## Which of the crystals that contain carbon has the wanted Young's modulus?

The aim here is to find, among 14 crystals that contain carbon, one with a Young's modulus of 154 GPa to within 20 GPa. Each candidate is calculated in turn using PBEsol in the unnamed code.

From earlier calculations, we have the following values of formation energy for the candidates.

\begin{tabular}{lrr}
\hline
candidate & structure & formation energy (eV/atom) \\
\hline
Ta3VCN3 & P3m1 & -1.051 \\
HfSiC2 & P6\_3mc & -0.049 \\
TiWC & P3m1 & -0.524 \\
Sn5C3 & P-43m & 0.949 \\
VTl2CS & P-6m2 & 0.291 \\
Hf3CN2 & Immm & -1.644 \\
TiAlC2 & P4/mmm & -0.104 \\
TaNb2WC2 & P3m1 & -0.486 \\
ZrSi7C8 & Pm & -0.145 \\
HfTa2C3 & P-3m1 & -0.822 \\
HfMoCN & P3m1 & -0.702 \\
HfTi3C4 & P4/mmm & -0.899 \\
Ti4AlInC2 & P-6m2 & -0.763 \\
Al2GeC & P6\_3/mmc & -0.049 \\
\hline
\end{tabular}

For crystals that contain carbon, a higher formation energy has mostly gone along with a lower Young's modulus in earlier results. That trend guides which candidate to try.

First up is TaNb2WC2, which gives 343 GPa.

With the result above the target, we try HfSiC2, whose formation energy of −0.049 eV/atom is higher. Its result is 154 GPa.

That settles it: this is the crystal the search set out to find.